Using r2SCAN in the unnamed code, we looked for the share of Pb replaced by Hg at which the volume per atom of SnPb3S4 (Cmmm) equals 26.088 Å³ to within 0.200 Å³. Only the settings 0, 33.3, 66.7 and 100 % are available for runs, so the search is limited to these.

A first run at 33.3 % comes out at 24.611 Å³. The value is too low, and one run cannot show which direction helps, so we add a run at 100 %, giving 21.541 Å³.

From a straight line through the previous two points, the target should lie at roughly 1 %. Running at the nearest setting, 0 %, gives 26.151 Å³. This meets the tolerance, and the search is finished.